The question here is at which share of Ba replaced by Sr the lattice parameter c of Ba2S3 (I4_1md) reaches 15.35 Å, within 0.03 Å. We answer it with r2SCAN calculations in VASP. The available settings are limited to 0, 25, 50, 75 and 100 %.

We start at 50 % and get 15.50 Å.

That is too high, and a single run doesn't tell us which way to go, so a second run is made at 25 %. It gives 15.96 Å.

The change took us further from the target, so the next setting is 75 %, on the opposite side. It yields 15.41 Å.

We are heading in the right direction, just not far enough yet. At 100 % the result is 15.24 Å.

The target of 15.35 Å sits between the results for 75 % and 100 %, two neighbouring settings, but neither comes within the tolerance. The search therefore ends with no setting found. The closer result belongs to 75 % at 15.41 Å, and a straight line between the two gives about 84 % as the point where the target would be met.